### Adjustment of strain along [010] under uniaxial stress to meet a uniaxial stress specification for HfWO4 (P2_1/c)

The task is to locate the strain along [010] under uniaxial stress at which HfWO4 (P2_1/c) reaches a uniaxial stress of −0.557 GPa, with a tolerance of 0.100 GPa. Calculations were done with LDA in VASP. Only the following settings can be checked: -1, -0.5, +0.5 and +1 %.

Run 1 was made at +0.5 % and gave 0.532 GPa. At this stage the value is too high. Given that more stretching needs more tensile stress, −1 % is the setting to try. It returns −1.052 GPa. From the last two points, a linear estimate places the target at about −0.53 %. The run at −0.5 %, the closest setting, returns −0.552 GPa. Since this is within tolerance, the search ends after three runs.